At which biaxial strain in the (0001) plane does SrPbF4 (R-3m) have a band gap of 6.044 eV, within 0.009 eV? To be answered by HSE06@PBE calculations in GPAW. Before the runs, all structures had been relaxed with PBE. Runs are available only at -2, -1, 0, +1 and +2 %.

Start at 0 %. Result: 5.959 eV. Below target, direction unknown from one point. Second run at -1 % gives 5.908 eV. From a linear fit to the last two runs, target near +1.7 %. Closest setting +2 % gives 6.045 eV. The result is close enough to 6.044 eV. Search ends.